## Finding the thickness of a film with (100) faces that gives AlInP2 (P-4m2) a chosen electron affinity

The aim here is an electron affinity of 4.316 eV for AlInP2 (P-4m2), to within 0.030 eV, by adjusting the thickness of a film with (100) faces. Each trial is a calculation with optB86b-vdW in VASP. The atomic positions and cell shapes come from an earlier relaxation with r2SCAN, a different method from the one used for the values themselves. Only the following settings can be computed: 6, 10, 14 and 18 Å.

At 14 Å, the starting point, the result is 4.422 eV. The value is above the target, but from one run we cannot yet tell which way the setting should change. A second run at 10 Å gives 4.464 eV. The last step went the wrong way, so the next run is at 18 Å, on the other side. It gives 4.332 eV. That result lies within the tolerance, and the search ends here, after three runs.